The question is at which strain along [100] under uniaxial stress the mean nearest-neighbour distance of AlAgTe2 (Pm) reaches 2.736 Å, within 0.001 Å. I answered it with PET-OMat-S calculations in UPET. We can run the calculations at -1.5, 0, +1.5 and +3 % and at no other setting.

A first calculation at 0 % returns 2.741 Å. Too high, and one result says nothing about the direction. The next run, at +3 %, gives 2.733 Å. From the last two runs, a linear estimate lands at about +1.9 %. At +1.5 %, the closest setting available, the result is 2.736 Å. That is within the tolerance, so the search stops here.

Below is each run in turn, in the same order as in the text above.

| strain (%) | mean nearest-neighbour distance (Å) |
|---|---|
| 0 | 2.741 |
| 3 | 2.733 |
| 1.5 | 2.736 |